**Pressure needed for a chosen lattice parameter a in Ba2LaCu3O7 (Pmmm)**

This search finds the pressure for which the lattice parameter a of Ba2LaCu3O7 (Pmmm) equals 3.83 Å within 0.01 Å. Calculations: PET-OMAD-S, UPET 0.3.1. The search is limited to 0, 2.5, 5, 7.5 and 10 GPa. Runs at other settings are not possible.

At 0 GPa, the first run gives 3.85 Å.

Because pressure usually shortens the lattice parameters, a result that is too high calls for a move toward 2.5 GPa. That run gives 3.83 Å. That is close enough to 3.83 Å. The search stops after two runs.